**Finding the pressure at which TiTa2Co9 (P4/mmm) has a given lattice parameter a**

Exercise: at which pressure does the lattice parameter a of TiTa2Co9 (P4/mmm) reach 3.6042 Å, within 0.0020 Å? We answer this with calculations using LAK in VASP. A calculation is possible at 0, 2.5, 5, 7.5 and 10 GPa, but at no other setting.

At 0 GPa, the first calculation gives 3.6384 Å. We have a value that is too high. It is known that pressure usually shortens the lattice parameters. This points to 5 GPa as the next setting. That run gives 3.6144 Å. By a linear estimate, the target is reached at about 7.1 GPa. We take 7.5 GPa, the nearest setting. The run gives 3.6030 Å. This value is close enough to the target of 3.6042 Å. The search stops here.